Which shear strain between [010] and [100] gives Al2O3 (C2/m) an effective hole mass of 3.862 mₑ, within 0.005 mₑ? Runs with AM05 in SIESTA 5.4.2 settle it. No setting other than 0, +1.5, +3 and +4.5 % can be run.

A first calculation at 0 % yields 3.759 mₑ.

The first run used an end setting of the range and its result was too low, so only settings on one side remain. The next is +1.5 %, which gives 3.760 mₑ.

Right direction, too small a step. The next run is further on, at +3 %, and gives 3.810 mₑ.

A straight line through the last two runs reaches the target near +4.6 %. The nearest available setting is +4.5 %, which gives 3.863 mₑ.

That meets the target 3.862 mₑ within the tolerance. Search complete after four runs.

For reference, the following table collects the runs described above in the order in which they were made.

| strain (%) | hole mass (mₑ) |
|---|---|
| 0 | 3.759 |
| 1.5 | 3.760 |
| 3 | 3.810 |
| 4.5 | 3.863 |